Which of 9 crystals of space group Cmmm has a density of 15.461 g/cm³, within 0.300 g/cm³? The density is calculated for one candidate at a time. The calculations use PET-OMAD-S in UPET.

Each candidate comes with a known mean atomic mass. The values are listed here.

```
candidate   mean atomic mass (u)
ZrTa                       136.1
TlPI4                      123.8
ReMo                       141.1
TiNi2RuSi8                  40.9
LaYPt4Si4                  112.0
Si2GeSnO8                   31.3
NbBiO4                      61.0
Zr3Cu2Rh                    83.9
AlGe                        49.8
```

The choice is guided by earlier results. In crystals of space group Cmmm, the mean atomic mass and the density mostly rise together. A higher mean atomic mass points to a higher density.

TiNi2RuSi8 is calculated first. The result is 4.825 g/cm³. This lies below the target. A higher mean atomic mass should help. ReMo is taken next, with a mean atomic mass of 141.1 u. The result is 15.639 g/cm³. The value lies within the tolerance. The crystal we wanted has been found.